This search goes through 9 films with (100) faces looking for an ionisation energy of 7.517 eV, within 0.100 eV. We run r2SCAN in the unnamed code on one candidate at a time. The table below collects the mean nearest-neighbour distance of each candidate, taken from earlier calculations.

| candidate | crystal structure | film | mean nearest-neighbour distance (Å) |
|---|---|---|---|
| GaIn4As5(100) | Imm2 | 8.6 Å | 2.554 |
| ScZrTaO6(100) | P4_2nm | 4.8 Å | 1.915 |
| TaBO4(100) | I4_1/amd | 9.3 Å | 1.557 |
| LiInO2(100) | I4_1/amd | 4.3 Å | 2.134 |
| InTlS2(100) | I4/mcm | 11.6 Å | 2.695 |
| HfO2(100) | P2_1/c | 15.1 Å | 2.045 |
| Sr2ZrSnO6(100) | P4/mbm | 8.7 Å | 2.109 |
| AlInBAs3(100) | Imm2 | 7.6 Å | 2.300 |
| Mg2ZnCdSe4(100) | I-42m | 5.9 Å | 2.397 |

Earlier results for films with (100) faces show that those with a larger mean nearest-neighbour distance mostly have a lower ionisation energy. We use this to guide the choice.

The search opens with Sr2ZrSnO6(100). Its ionisation energy is 6.211 eV. The value is too low, so we went for TaBO4(100), which has a smaller mean nearest-neighbour distance of 1.557 Å. It gives 7.578 eV. This crystal meets the target of 7.517 eV, which completes the search.